## Finding the pressure that gives Li2AsCl (P-6m2) a target mean nearest-neighbour distance

I searched for the pressure at which the mean nearest-neighbour distance of Li2AsCl (P-6m2) comes to 2.522 Å, with a tolerance of 0.006 Å, running PET-OMAD-S in UPET. The only settings I can do runs at are 0, 2, 4, 6 and 8 GPa.

My first run was at 4 GPa, which gives 2.446 Å. The current value is too low. I went to 0 GPa because pressure usually brings the atoms closer together, and that run returned 2.520 Å. That is within the tolerance, so I stopped there.